We want to find the biaxial strain in the (0001) plane at which Zn2AlInO5 (P6_3/mmc) has a birefringence of -0.018, within 0.002. The runs are done with PBEsol, using the unnamed plane-wave code. It is worth stating the constraint explicitly: the only settings available for runs are -1, 0, +1 and +2 %.

We begin at 0 % and obtain -0.028.

The result lies below the target, and one run alone does not tell us the direction. At -1 % we get -0.018.

The result is close enough to the target of -0.018, and no further runs are needed.